We look for the biaxial strain in the (010) plane that brings the strain normal to the plane of VWN2 (Imm2) to 0.40 % (tolerance 0.09 %), calculating with PBEsol in VASP. Runs are only possible at the settings -2, -1, +1 and +2 %.

A first run at -2 % yields 0.92 %. So far the result is too high. It is known that a crystal that is stretched in a plane usually gets thinner across it, so +1 % is the next setting to try. It gives -0.46 %. A straight line through the two latest runs hits the target near -0.9 %, so the next run is at -1 %. It gives 0.45 %. This is within the tolerance, so the search ends.